Looking for a density of 9.10 g/cm³ within 0.20 g/cm³ among 9 crystals of space group Pm, calculating one candidate at a time with PET-OMat-S in UPET 0.3.1. The candidates with their known mean atomic mass:

```
candidate	mean atomic mass (u)
Al2Ga3InAs6	68.96
Zr4Pd3PtSiGe3	93.77
Cr3MoO8	31.66
Co3PdGe4	71.72
Ni2Pd2PtSi3	76.20
ZnGa6SiN8	38.99
Y4Sc2AlInN8	43.71
CoNiRhRu	80.40
GaIn3N4	58.78
```

The choice is guided by earlier results for crystals of space group Pm, where a higher mean atomic mass mostly came with a higher density.

First candidate: CoNiRhRu, with a density of 10.59 g/cm³. Since the value exceeds the target, the next candidate is Al2Ga3InAs6, whose mean atomic mass is lower at 68.96 u. Its result is 4.65 g/cm³. Drawing a straight line through the two latest points suggests a mean atomic mass near 77.53 u. So next is Ni2Pd2PtSi3 (76.20 u): 9.05 g/cm³. So this crystal is the one the search was after. Done after three runs.